### On the pressure at which CoPd (R-3m) attains a prescribed lattice parameter c

The question is at which pressure the lattice parameter c of CoPd (R-3m) reaches 12.798 Å, to within 0.005 Å. Calculations with SevenNet at the SevenNet-0 level are used to answer it. Calculations are, however, available only at 0, 1.5, 3, 4.5 and 6 GPa, so the answer must be drawn from these settings alone.

The calculation at 0 GPa returns 12.879 Å. 3 GPa is the setting taken next. The reasoning is straightforward: the value is at present too high, and pressure usually shortens the lattice parameters. At 3 GPa the calculation gives 12.823 Å. A straight line through the last two runs reaches the target at about 4.3 GPa. The nearest available setting is 4.5 GPa, which gives 12.797 Å. As this is within the tolerance of the target, the search is complete, having required three runs in all.